# Target elastic constant C33 within crystals of three elements

This search goes through 12 crystals of three elements, one at a time, until one shows an elastic constant C33 of 853 GPa within 30 GPa. Method: LDA in SIESTA.

From earlier calculations, volume per atom for each candidate is as follows.

```
candidate  structure  volume per atom (Å³)
ScInSe3     P6_3/mmc                  25.6
WSeS             R3m                  18.3
Al2NiRh       P4/mmm                  12.2
ZnCdO2          P3m1                  13.4
PbSnS2          R-3m                  24.5
VWN2           P-3m1                   9.1
TaVN2          P-3m1                   9.4
ReTeS            R3m                  19.7
Mg5TeSe4       I-4m2                  27.0
Al2InSb3       I-4m2                  30.3
BaAg2S2        P-3m1                  22.2
CaAs2C          R-3m                  28.1
```

The choice follows earlier results for crystals of three elements: those with a larger volume per atom mostly have a lower elastic constant C33.

First candidate: WSeS, with an elastic constant C33 of 62 GPa.

That is below the target, so the next candidate should have a smaller volume per atom: VWN2, whose volume per atom is 9.1 Å³. It gives 908 GPa.

Following a straight line through the last two results, a volume per atom of about 9.7 Å³ should fit. TaVN2, with 9.4 Å³, is the nearest remaining and gives 873 GPa.

This is the crystal sought, and the search ends.